### Finding the strain along [0001] under uniaxial stress that gives CoIr (R-3m) the wanted density

The aim is to find the strain along [0001] under uniaxial stress at which CoIr (R-3m) has a density of 16.81 g/cm³, to within 0.03 g/cm³. Each run uses PBEsol in Quantum ESPRESSO. Runs can be performed at -2.4, -1.2, 0, +1.2 and +2.4 % and at no other settings.

At 0 %, the starting point, the result is 16.73 g/cm³.
So far the result is too low. It is known that stretching a crystal usually lowers its density. The search therefore moves to -2.4 %, which gives 16.98 g/cm³.
The last two runs, joined by a straight line, meet the target near -0.8 %. Of the available settings, -1.2 % is closest. It gives 16.86 g/cm³.
The target of 16.81 g/cm³ falls between the results of the neighbouring settings -1.2 % and 0 %. Both results lie outside the tolerance, so no setting is found. Of the two, -1.2 % comes closest, with 16.86 g/cm³. Interpolating linearly gives about -0.7 %.